Find the pressure for which the lattice parameter a of Ni2BrN (P3m1) equals 3.14 Å, within 0.01 Å. The calculations use PBEsol and run in VASP. The runs can be done at 0, 5, 10, 15 and 20 GPa. No other settings are possible.

The first setting is 0 GPa. The value there is 3.24 Å. The value so far is too high. We know that pressure usually shortens the lattice parameters. So the next setting is 5 GPa, on the side this points to. It gives 3.20 Å. The direction was right. The step was too small. A run at 10 GPa gives 3.17 Å. The last two runs define a straight line. On it, the target lies at roughly 15.0 GPa. The closest setting we can use is 15 GPa, which gives 3.14 Å. The result lies within the tolerance. We are done after four runs.